At what share of Cs replaced by K does the band gap of CsAu (CsCl type) reach 0.551 eV, within 0.070 eV? To be settled by r2SCAN calculations in VASP 6.6.1. Only 0, 25, 50 and 100 % can be run, and nothing else is available.

Run 1, at 50 %, gives 0.258 eV.

Result below target, direction not yet known. A further run at 0 % gives 1.308 eV.

Drawing a straight line through the last two points puts the target near 36 %. The closest setting on offer is 25 %. Result: 0.592 eV.

Inside the tolerance, so search finished. Total: three runs.